### KZr2BiO6 (Pmm2): adjusting strain along [010] under uniaxial stress to reach a prescribed density

The question addressed is which strain along [010] under uniaxial stress brings the density of KZr2BiO6 (Pmm2) to 5.730 g/cm³, within 0.004 g/cm³. Answers are obtained from MACE-MPA-0 calculations carried out in MACE 0.3.16. Within this study, a crystal can be evaluated at 0, +1.2, +2.4 and +3.6 % only.

Starting at 0 %, one obtains 5.789 g/cm³. The result up to this point is too high. Given that stretching a crystal usually lowers its density, the setting +2.4 % is examined next. It gives 5.732 g/cm³. This value satisfies the tolerance, and the search therefore ends.